**Band gap of Cs2SnCl6 (Fm-3m) as a function of biaxial strain in the (110) plane**

This section records a search for the biaxial strain in the (110) plane at which the band gap of Cs2SnCl6 (Fm-3m) equals 2.574 eV to within 0.004 eV. All runs used PBE in the unnamed plane-wave code. Only the settings -3, -2, -1 and 0 % are open to calculation here.

A first calculation at 0 % gives 2.654 eV. The first run was at an extreme setting and gave a value that was too high. Only settings on one side of it remain, so I continued with -2 %, which gives 2.601 eV.

A straight line through the two latest runs points to about -3.0 %. The nearest available setting is -3 %, where I obtained 2.574 eV. That result lies close enough to the target of 2.574 eV, and the search stops after three runs.

The following table repeats each run described above, in the sequence in which it was made.

```
strain (%)  band gap (eV)
0                   2.654
-2                  2.601
-3                  2.574
```